**Minimum direct gap of ZnSnO3 (C2/m) as a function of strain along [010] under uniaxial stress**

Calculations with PBE, carried out in GPAW, are used to find the strain along [010] under uniaxial stress that brings the minimum direct gap of ZnSnO3 (C2/m) to 0.768 eV, within 0.006 eV. The geometries used here come from an earlier relaxation with PBEsol. Calculations are available only at the following settings: -2, -1, 0, +1 and +2 %.

A first calculation at 0 % returns 0.781 eV. Since one run cannot show the direction, a second is made at +2 % after this high value. It returns 0.718 eV. The target now lies between the results at 0 % and +2 %, so the next run is at +1 %, between them. It gives 0.750 eV. No setting meets the target. Neighbouring settings 0 % and +1 % give results on either side of 0.768 eV, both outside the tolerance. Of the two, 0 % comes closest with 0.781 eV, and a linear interpolation places the target at about +0.4 %.